Among 10 crystals that contain tungsten, the one with a Fermi velocity of 5.592 ×10⁵ m/s, within 0.100 ×10⁵ m/s, was sought. The Fermi velocity was calculated for one candidate at a time at the rev-vdW-DF2 level with CP2K. Values of the mean atomic mass, available for all candidates beforehand, are collected below.

| candidate | mean atomic mass (u) |
|---|---|
| AgW (Pmma) | 146 |
| TaW2Mo (F-43m) | 161 |
| ZrWBC (R3m) | 74 |
| TaWN2 (Pmm2) | 98 |
| WO2 (fluorite) | 72 |
| AlW2 (Fmmm) | 132 |
| TaWN2 (P-6m2) | 98 |
| WN (I4/mmm) | 99 |
| V2W (I4/mmm) | 95 |
| NbW2 (I4/mmm) | 154 |

The choice of the next candidate was based on earlier results for crystals that contain tungsten, according to which a higher mean atomic mass is mostly accompanied by a higher Fermi velocity.

The first candidate was TaW2Mo, for which a Fermi velocity of 7.530 ×10⁵ m/s was obtained.

This result is too high, so a crystal with a lower mean atomic mass was chosen next: AlW2, whose mean atomic mass is 132 u. It gave 5.628 ×10⁵ m/s.

This crystal matches the target of 5.592 ×10⁵ m/s within the tolerance and was accordingly taken as the result of the search.